Target strain normal to the plane of CdP2 (Pna2_1): determination of the required biaxial strain in the (001) plane

The biaxial strain in the (001) plane at which the strain normal to the plane of CdP2 (Pna2_1) reaches 2.61 % within 0.20 % is sought. It is determined by r2SCAN calculations with the unnamed code. Calculations can be carried out only at -2.4, -1.2, +1.2 and +2.4 %.

At +2.4 %, a value of -2.37 % is obtained. It is known that a crystal that is stretched in a plane usually gets thinner across it. With the current value too low, +1.2 % was therefore chosen next, and -1.20 % was obtained. A linear estimate from the last two runs puts the target near -2.7 %. At -2.4 %, the closest setting available, 2.47 % is obtained. This is within the tolerance, and the search ends.